The strain along [110] under uniaxial stress at which the volume per atom of BaNi2GeSn (I4mm) equals 22.400 Å³ within 0.006 Å³ is sought. Calculations are carried out with PBE in VASP. Only the settings 0, +1, +2 and +3 % are available for runs.

The search is started at 0 %, where 22.367 Å³ is found.

The next setting is +1 %, since the value so far is too low and stretching a crystal usually gives it more volume. The run with +1 % returns 22.399 Å³.

With this result inside the tolerance, the search is complete after two runs.